# Search over biaxial strain in the (001) plane for the Fermi velocity of TiAl3 (I4/mmm)

At which biaxial strain in the (001) plane does the Fermi velocity of TiAl3 (I4/mmm) reach 4.26 ×10⁵ m/s, within 0.06 ×10⁵ m/s? Calculations with PBEsol in Quantum ESPRESSO answer this. Runs are available only at -3, -1.5, 0, +1.5 and +3 %.

At +3 %, the first result is 3.98 ×10⁵ m/s. The starting setting lay at the limit of the range, and its value was below the target. All remaining candidates lay on one side of it. 0 % was tried next and gave 4.61 ×10⁵ m/s. A linear estimate points to roughly +1.7 %, so the next run is at the nearest setting, +1.5 %. It gives 4.29 ×10⁵ m/s. The target of 4.26 ×10⁵ m/s is met within the tolerance, and the search is complete.

The runs described above are collected below in chronological order.

| strain (%) | mean Fermi velocity (×10⁵ m/s) |
|---|---|
| 3 | 3.98 |
| 0 | 4.61 |
| 1.5 | 4.29 |